## Finding the biaxial strain in the (001) plane at which ZnCu2O4 (I4_1/a) reaches a target volume per atom

The question addressed here is the biaxial strain in the (001) plane needed for the volume per atom of ZnCu2O4 (I4_1/a) to reach 9.51 Å³ within 0.03 Å³. It is answered by PET-MAD-S 1.6 calculations run in UPET. Calculations are available only at -2.4, -1.2, 0, +1.2 and +2.4 %.

The initial run is made at 0 % and gives 9.67 Å³.
It is known that stretching a crystal usually gives it more volume. Given a result that is too high, the search continued with −2.4 %, which gave 9.37 Å³.
A linear estimate from the last two runs places the target near −1.3 %. The closest setting that can be used is −1.2 %, and it yields 9.52 Å³.
With this result inside the tolerance, the search is complete.